At what biaxial strain in the (110) plane does the mean nearest-neighbour distance of ZnS (zinc blende) come to 2.3205 Å, to within 0.0009 Å? I looked for it with PBEsol+D3(BJ), run in SIESTA 5.4.2. At the moment the only settings I can compute are -1.5, -0.75, 0, +0.75 and +1.5 %.

At -0.75 %, the first result is 2.3056 Å.

The current value is too low. The relevant fact here is that stretching a crystal usually moves its atoms apart. Following it, the next setting is 0 %. That run gives 2.3132 Å.

A straight line through the last two runs reaches the target at about +0.72 %. The nearest available setting is +0.75 %, which gives 2.3183 Å.

The last step helped, but not enough. +1.5 %, further along, gives 2.3230 Å.

Between the neighbouring settings +0.75 % and +1.5 %, the result passes through 2.3205 Å. Neither of them lands within the tolerance, though. +0.75 % comes closest, with 2.3183 Å. If the result changed linearly between them, the target would sit at roughly +1.10 %.